Which of the 11 crystals that contain lanthanum has a formation energy of -0.4259 eV/atom, within 0.1000 eV/atom? To answer this, candidates were calculated one after another with PBEsol in VASP. Values of volume per atom for each candidate, taken from earlier calculations, are listed below.

```
candidate   structure  volume per atom (Å³)
LaSc2AlO6       P-3m1                  13.0
La2InSi2Pb       Imm2                  26.0
LaSc2FeO6          R3                  12.2
LaEuO3           P3m1                  15.0
RbLaCuO3         Imm2                  15.2
KLaHf2O6        Fm-3m                  13.6
La6ZnGeC2      P4/mmm                  26.4
NaLaZr2O6       Fm-3m                  13.8
LaLuSc2O6       P-3m1                  13.9
CsLaTi2S6       P-6m2                  21.1
KLaTi2Se6      P4/mmm                  24.2
```

Among crystals that contain lanthanum, earlier results show that a larger volume per atom generally goes with a higher formation energy. This trend guided the choice of candidates.

The first candidate, KLaHf2O6, gave a formation energy of -3.3055 eV/atom. The result lies below the target. The next candidate, La6ZnGeC2, has a larger volume per atom (26.4 Å³) and gave -0.1990 eV/atom. Joining the last two results by a straight line gives a volume per atom of approximately 25.5 Å³ for the target. The candidate nearest to this, La2InSi2Pb (26.0 Å³), returned -0.4435 eV/atom. As the value lies within the tolerance, this is the crystal sought, found after three runs.